### Finding the biaxial strain in the (0001) plane that gives MoSeS (P-6m2) a wanted density

Here we search for the biaxial strain in the (0001) plane that gives MoSeS (P-6m2) a density of 6.221 g/cm³, within 0.010 g/cm³, using PBE+D3(BJ) in GPAW 26.7.0. The choice is limited to -2.4, -1.6, -0.8 and 0 %, the only settings at which runs can be made.

The first run, at -0.8 %, gives 6.309 g/cm³.

The value is too high. Since stretching a crystal usually lowers its density, the next setting to try is 0 %, which gives 6.223 g/cm³.

That is close enough to 6.221 g/cm³, so we stop.